**Si3Ge3N8 (Pm): solving for the biaxial strain in the (010) plane that yields a given band gap**

This search looks for the biaxial strain in the (010) plane that brings the band gap of Si3Ge3N8 (Pm) to 4.01 eV within 0.02 eV, using VASP with r2SCAN. Structure relaxation was done in an earlier step, using PBEsol. Only the following settings are available for runs: -0.8, 0, +0.8 and +1.6 %.

We start at 0 % and get 3.92 eV. That is too low, and one run does not tell us which way to go, so we try +0.8 % next. It gives 3.79 eV. A linear estimate from the last two runs suggests -0.55 %. The nearest setting on offer is -0.8 %, and it gives 4.02 eV. That is close enough to 4.01 eV, and the search ends after three runs.